This example shows how to search 10 films with (001) faces for an electron affinity of 1.81 eV, to within 0.10 eV, by calculating the electron affinity of one candidate at a time with r2SCAN in GPAW 26.7.0. A separate method, PBE, was used to relax the crystal structures before these calculations were run. Earlier calculations provide the following values of the band gap for the candidates.

```json
[
  {"candidate": "CdSe2(001)", "crystal structure": "Pa-3", "film": "13.5 Å", "band gap (eV)": 1.00},
  {"candidate": "CsGaS2(001)", "crystal structure": "C2/c", "film": "16.6 Å", "band gap (eV)": 3.10},
  {"candidate": "NaBr(001)", "crystal structure": "rock salt", "film": "6.0 Å", "band gap (eV)": 5.11},
  {"candidate": "ScN(001)", "crystal structure": "rock salt", "film": "4.5 Å", "band gap (eV)": 0.91},
  {"candidate": "Hg(001)", "crystal structure": "–", "film": "8 Å, Hg at the surface", "band gap (eV)": 1.49},
  {"candidate": "AgBr(001)", "crystal structure": "rock salt", "film": "11.7 Å", "band gap (eV)": 1.49},
  {"candidate": "GeO2(001)", "crystal structure": "P4_12_12", "film": "11.0 Å", "band gap (eV)": 2.56},
  {"candidate": "MgCdS2(001)", "crystal structure": "–", "film": "10 Å, Cd at the surface", "band gap (eV)": 0.75},
  {"candidate": "KF(001)", "crystal structure": "rock salt", "film": "13.6 Å", "band gap (eV)": 5.97},
  {"candidate": "MgZnS2(001)", "crystal structure": "–", "film": "10 Å, Zn at the surface", "band gap (eV)": 0.75}
]
```

Among films with (001) faces, a larger band gap has mostly gone with a smaller electron affinity in earlier results, and this helps us decide what to try next.

1. We start with MgCdS2(001), whose electron affinity comes out as 4.23 eV.
2. The result is above the target, so the next candidate should have a larger band gap. We choose CsGaS2(001), with 3.10 eV, and get 2.38 eV.
3. Too high. Following the rule of thumb, we move to a larger band gap and try NaBr(001) (5.11 eV), which gives 1.75 eV.

This is within the tolerance, so this crystal is the one we were looking for.